It is to be determined which of 14 crystals of space group F-43m reaches a formation energy of -0.54 eV/atom, with a tolerance of 0.08 eV/atom. The calculations are run one candidate at a time in VASP 6.6.1, with PBEsol.

From earlier calculations, the following values of mean nearest-neighbour distance are available for the candidates:

| candidate | mean nearest-neighbour distance (Å) |
|---|---|
| SrFeSnBiO6 | 2.093 |
| LaScAl4 | 2.925 |
| NaIn5S8 | 2.548 |
| ScTiIr4 | 2.715 |
| V4FeS8 | 2.243 |
| HfPd5 | 2.699 |
| MgSc4ZnSe8 | 2.548 |
| AlCo4Mo | 2.421 |
| MgInAgSn | 3.067 |
| AlCoNiRu | 2.487 |
| SnSiO4 | 1.664 |
| ScZrPd4 | 2.761 |
| KEuHfCrO6 | 2.065 |
| CaLiAlAu | 2.865 |

Earlier results for crystals of space group F-43m show that those with a larger mean nearest-neighbour distance mostly have a higher formation energy. This was used to guide the choice of candidates.

First, MgInAgSn is tried, giving 0.01 eV/atom. The result is above the target. ScZrPd4, whose mean nearest-neighbour distance is smaller (2.761 Å), is calculated next, and -0.61 eV/atom is obtained. With this, the sought crystal is found, and no further candidates were calculated.